**A search among crystals of space group Imm2 for a prescribed minimum direct gap**

For 9 crystals of space group Imm2, the minimum direct gap is computed candidate by candidate with GLLB-SC in GPAW until one reaches 1.11 eV within 0.09 eV. Crystal structures were relaxed beforehand with PBEsol.

Prior values of mean atomic mass for every candidate are given in the table below.

```
candidate,mean atomic mass (u)
YScInN3,48
AlGa2SbP2,58
ZnCdHgTe3,127
SiC3,16
YScGaN3,41
YScAlN3,34
GaIn4P5,68
Sc2GeTe2Se2,82
Si9Ge,33
```

Previous results for crystals of space group Imm2 establish a tendency for the minimum direct gap to be smaller where the mean atomic mass is higher. The search makes use of this.

Initial candidate: AlGa2SbP2, with 1.45 eV.

Since the result is too high, the next candidate has a higher mean atomic mass. GaIn4P5, with 68 u, gives 1.61 eV.

GaIn4P5 departs from the assumed trend, so factors other than mean atomic mass also contribute. The search continues. Since the result is too high, the next candidate has a higher mean atomic mass. Sc2GeTe2Se2, with 82 u, gives 1.06 eV.

This crystal is therefore identified as the one sought, and no further candidates are examined.